The question is which of 14 crystals of space group R3 reaches a longitudinal speed of sound of 2.95 km/s, within 0.20 km/s. Each candidate is calculated in turn, with PET-OMAD-S in UPET. For each candidate, earlier calculations provide the mean nearest-neighbour distance. These values are listed below.

| candidate | mean nearest-neighbour distance (Å) |
|---|---|
| Sc3Ga3WO12 | 1.9287 |
| Ge3Sn3N8 | 1.8936 |
| Pd4Se5S3 | 2.3618 |
| Si13C | 2.1900 |
| Mg2TiSnO6 | 1.9729 |
| Li2TiWO6 | 1.8766 |
| Ba2SrAl3Si3H3 | 2.1319 |
| Sn3TeSe3S2 | 2.6612 |
| Li2TaVSe6 | 2.4237 |
| Hf3Si3N8 | 1.8002 |
| Sr3Ga3SiGe2H3 | 2.1076 |
| Li2HfMoO6 | 1.9357 |
| Ta3Nb3GaPt | 2.6335 |
| Ta3MoSe6 | 2.5466 |

Guide for the search: in earlier results for crystals of space group R3, the longitudinal speed of sound is mostly lower where the mean nearest-neighbour distance is larger.

Start with Sr3Ga3SiGe2H3. The run gives 4.43 km/s. Above the target. Next candidate: Li2TaVSe6, with a larger mean nearest-neighbour distance of 2.4237 Å. Result: 3.33 km/s. A linear estimate places the target near a mean nearest-neighbour distance of 2.5329 Å. The next candidate is Ta3MoSe6 (2.5466 Å), the closest of those remaining, with a result of 4.67 km/s. Ta3MoSe6 moved the value away from the target, against the rule of thumb. The mean nearest-neighbour distance alone does not decide the result. The search continues. Since the result is too high, we chose Sn3TeSe3S2, whose mean nearest-neighbour distance is larger at 2.6612 Å, and obtained 2.88 km/s. This crystal meets the target. The search is complete.